Calculations with r2SCAN in GPAW 26.7.0 are used to find the biaxial strain in the (110) plane at which C (diamond) has a volume per atom of 5.866 Å³, to within 0.020 Å³. At settings other than 0, +1, +2 and +3 %, no runs could be done.

We start at 0 %, which gives 5.643 Å³. Up to this point the value was too low. It is known that stretching a crystal usually gives it more volume, so the search moved to +1 % and obtained 5.749 Å³. The last two runs give a linear estimate of about +2.1 %. The nearest setting to this is +2 %, where the result is 5.858 Å³. The result lies close enough to 5.866 Å³ to count as a match, and the search stopped here.